I looked for the pressure at which the product of resistivity and mean free path of ZrN (rock salt) hits 6.47 ×10⁻¹⁶ Ω m² (tolerance 0.01 ×10⁻¹⁶ Ω m²), using PBEsol in Quantum ESPRESSO. Runs are only available at 0, 2.5, 5 and 7.5 GPa.

The first run, at 0 GPa, gives 6.58 ×10⁻¹⁶ Ω m².
The value from the first run, at the edge of the available settings, is too high. That leaves one direction only, and 2.5 GPa gives 6.54 ×10⁻¹⁶ Ω m².
Drawing a straight line through the last two results gives about 6.9 GPa. At 7.5 GPa, the closest setting, the result is 6.47 ×10⁻¹⁶ Ω m².
That meets the target of 6.47 ×10⁻¹⁶ Ω m² within the tolerance, so no further runs are needed.